Which biaxial strain in the (001) plane gives SrCaTi2O6 (I-42m) a volume per atom of 12.00 Å³? A deviation of up to 0.02 Å³ is accepted. The volume per atom is calculated with MACE-MPA-0 in MACE. The choice of setting is limited to -1.6, -0.8, 0, +0.8 and +1.6 %.

The first setting tried is 0 %. It yields 11.88 Å³.

The value so far is too low. Since stretching a crystal usually gives it more volume, the next setting is +0.8 %. It gives 12.01 Å³. This is within the tolerance. The search ends.